Which of 10 crystals of four elements has an effective electron mass of 0.81 mₑ, within 0.03 mₑ? Calculations with LDA in VASP 6.6.1, one candidate at a time, can find out. Previous calculations supply the minimum direct gap for all of the candidates, collected here.

| candidate | minimum direct gap (eV) |
|---|---|
| Na2Li2TeSe (P4mm) | 2.02 |
| La2Hf3Ag2O10 (I4/mmm) | 1.79 |
| MgCd2HgSe4 (I-42m) | 0.57 |
| Ga4Sb2PN (I-4) | 0.37 |
| TaInGe2O6 (Fm-3m) | 1.63 |
| YSc2In2N5 (R3m) | 0.99 |
| Mg2ScTaO6 (Fm-3m) | 1.09 |
| Ba3SrTa2O9 (P-3m1) | 3.52 |
| SiGeSn2N4 (Pmc2_1) | 1.23 |
| LaYNb2O8 (C2) | 3.67 |

Among crystals of four elements, a larger minimum direct gap has mostly gone together with a larger effective electron mass in earlier results, and that pattern guides the search.

1. Starting with TaInGe2O6, the calculation gives 0.29 mₑ.
2. Since the value is below the target, Ba3SrTa2O9 follows, its minimum direct gap of 3.52 eV being larger. It returns 0.66 mₑ.
3. To bring the value up, a crystal with a larger minimum direct gap is chosen: LaYNb2O8, at 3.67 eV. It gives 1.23 mₑ.

After three runs, the search ends without a match. Judging by the results so far and the rule that steered the search, the crystal being sought should have a minimum direct gap between 3.52 eV and 3.67 eV, yet none of the untried candidates falls in that range. The nearest result came from Ba3SrTa2O9, at 0.66 mₑ.